## Finding the pressure at which CuI (zinc blende) has a given volume per atom

Exercise: at which pressure does the volume per atom of CuI (zinc blende) reach 21.67 Å³, within 0.30 Å³? We answer this with calculations using PBEsol in the unnamed code. A calculation is possible at -2, 0, 15 and 22.5 GPa, but at no other setting.

We start at −2 GPa. The result is 27.41 Å³. We have a value that is too high. It is known that pressure lowers the volume per atom. This points to 15 GPa as the next setting. That run gives 21.72 Å³. This meets the target of 21.67 Å³ within the tolerance. The search took two runs.